We want to find the thickness of a film with (11-20) faces at which the work function of ZrHfTiN3 (P3m1) reaches 3.293 eV, within 0.020 eV. We answer this with calculations using PBEsol in the unnamed code. The runs are limited to 4.7, 6.3, 7.8 and 9.4 Å.

The first run is at 7.8 Å. It gives 3.139 eV.

The result is too low. One run is not enough to show the direction. So we also run at 9.4 Å, which gives 2.973 eV.

The direction of the last step was wrong. A run at 6.3 Å, on the other side, gives 3.193 eV.

The result moved toward the target but fell short. We take a further step, to 4.7 Å, and get 3.300 eV.

So the target of 3.293 eV is met within the tolerance. It took four runs.